# Selection of a crystal by shear modulus from crystals that contain oxygen

The question is which of 9 crystals that contain oxygen has a shear modulus of 91.1 GPa, within 2.0 GPa. The shear modulus is calculated with PBEsol in VASP, one candidate at a time.

The table below lists the candidates together with their formation energy, taken from earlier calculations.

| candidate | structure | formation energy (eV/atom) |
|---|---|---|
| Y2TaNbO8 | P2 | -3.34 |
| CaAlBiO | P6_3mc | -1.51 |
| BaSrHfGeO6 | F-43m | -2.95 |
| TaGaO4 | P2/c | -2.53 |
| HfSi2SnO8 | Cmmm | -2.61 |
| Sr6Li2SbAsO12 | R-3 | -2.49 |
| MnGa2O4 | spinel | -1.82 |
| Ga2InCu3O6 | C2/m | -1.32 |
| Mg2TiGeO6 | R3 | -2.65 |

In earlier results for crystals that contain oxygen, the shear modulus mostly falls as the formation energy rises, and this relation guided which candidate came next. The initial candidate, HfSi2SnO8, has a calculated shear modulus of 132.3 GPa. Since the value exceeds the target, the next candidate is MnGa2O4, whose formation energy is higher at -1.82 eV/atom. Its result is 63.4 GPa. This is too low, so a crystal with a lower formation energy is taken next: Sr6Li2SbAsO12, with a formation energy of -2.49 eV/atom. It gives 54.1 GPa. The outcome for Sr6Li2SbAsO12 runs counter to the expected trend, so the formation energy cannot be the sole guide. As the value is below the target, TaGaO4 is chosen next for its lower formation energy of -2.53 eV/atom, and it gives 89.2 GPa. This crystal is therefore the one that was sought, and the search ended there.